Among 10 crystals that contain germanium, I looked for one with a mean nearest-neighbour distance of 2.397 Å, within 0.030 Å. I calculated the mean nearest-neighbour distance with PBE in CP2K 2026.2, one candidate at a time. Here are the candidates with their mean atomic mass, which I had before the search.

```
candidate          mean atomic mass (u)
CaNiGeH (P4/nmm)                     43
ZrGe2O6 (C222)                       37
Hf3Cu4Ge2 (P-62m)                   104
Si3Ge2 (Cm)                          46
HfSi5Ge3C3 (P3m1)                    48
VMo3Si4Ge4 (Imm2)                    62
Sc2HfGeO7 (Cm)                       41
SiGeSn2O8 (C2)                       39
TaW2SiGe5 (Cm)                      104
Ru2W2Si7Ge (Pm)                      70
```

For crystals that contain germanium, the earlier data suggest a pattern: the mean atomic mass and the mean nearest-neighbour distance mostly rise together. So when I needed a larger mean nearest-neighbour distance, I looked at candidates with a higher mean atomic mass.

1. I started with ZrGe2O6, whose mean nearest-neighbour distance came out as 1.780 Å.
2. To bring the value up, I turned to a crystal with a higher mean atomic mass. That was Ru2W2Si7Ge, at 70 u, which gave 2.514 Å.
3. A straight line through the last two results puts the target at a mean atomic mass of about 65 u. Of the candidates left, VMo3Si4Ge4 comes nearest with 62 u, and it gave 2.625 Å.
4. The result for VMo3Si4Ge4 moved away from the target, against the rule of thumb, so the mean atomic mass is not all that counts here. I carried on with the search regardless. To bring the value down, I turned to a crystal with a lower mean atomic mass. That was Si3Ge2, at 46 u, which gave 2.391 Å.

Since this result is within the tolerance, I stopped here. This is the crystal the search was for.